**CoPd (C2/m): the thickness of a film with (100) faces needed for a wanted density of states near the Fermi level**

Using PBE in the unnamed code, I look for the thickness of a film with (100) faces at which CoPd (C2/m) reaches a density of states near the Fermi level of 1.281 states/eV per atom, within 0.007 states/eV per atom. Runs are available at 4.4, 8.7, 13.1 and 17.4 Å and at no other settings.

The first run, at 4.4 Å, gives 1.363 states/eV per atom. My first run used the setting at one end of the range, and its result came out too high. That leaves only settings on one side, so I ran 13.1 Å next, which gives 1.245 states/eV per atom. The results at 4.4 Å and 13.1 Å bracket the target. I try 8.7 Å in between and get 1.280 states/eV per atom. That is within the tolerance, so the search ends here.

The table below lists every run described above, in the order I made them.

| thickness (Å) | DOS within 0.2 eV of the Fermi level (states/eV per atom) |
|---|---|
| 4.4 | 1.363 |
| 13.1 | 1.245 |
| 8.7 | 1.280 |